Effective hole mass as the selection criterion among crystals that contain manganese

This search looked for an effective hole mass of 1.11 mₑ, within 0.10 mₑ, among 11 crystals that contain manganese. The effective hole mass was computed candidate by candidate with r2SCAN in GPAW.

Values of band gap for all candidates were available from earlier calculations and are tabulated below.

```
candidate	band gap (eV)
CaMgMn3O8 (Cm)	2.0
BaMnSbF (P4/nmm)	1.1
MnCu2GeS4 (Pmn2_1)	0.8
Mn2PbTe2Se (Imm2)	0.6
MnCdTe2 (Cm)	1.7
Mn2Cu4SiGeS8 (Pm)	0.9
NaMnBi (P4/nmm)	0.8
BaSrMn2O6 (P-6m2)	1.2
CaMnSbF (P4/nmm)	0.7
CsMnI3 (P6_3/mmc)	2.8
K2MnS2 (Ibam)	1.9
```

The search drew on earlier results for crystals that contain manganese, in which a larger band gap mostly coincided with a larger effective hole mass.

For BaMnSbF, the first candidate, the result was 0.45 mₑ. The result lay below the target. The next candidate, MnCdTe2, had a larger band gap (1.7 eV) and gave 0.35 mₑ. The result for MnCdTe2 moved away from the target, against the rule of thumb, so the band gap was not all that counted. The search continued. Since the value fell short of the target, CaMgMn3O8 was chosen for its larger band gap of 2.0 eV. Its result was 5.21 mₑ. A linear estimate from the last two results placed the target near a band gap of 1.7 eV. The closest candidate left was K2MnS2, at 1.9 eV, which gave 1.13 mₑ. The match was found here, after four runs.